At which pressure does the volume per atom of Sc (hcp) come to 24.1 Å³, within 0.1 Å³? Calculations with PBEsol in the unnamed code answer this. Runs are available only at the following settings: -2, -1, 0 and 4.5 GPa.

A first run at 0 GPa yields 23.6 Å³. The value so far is too low. Since pressure lowers the volume per atom, the next setting to try is −2 GPa, and it gives 24.6 Å³. A straight line through the last two runs reaches the target at about −1.0 GPa. The nearest available setting is −1 GPa, which gives 24.1 Å³. The result lies within the tolerance, and the search is finished.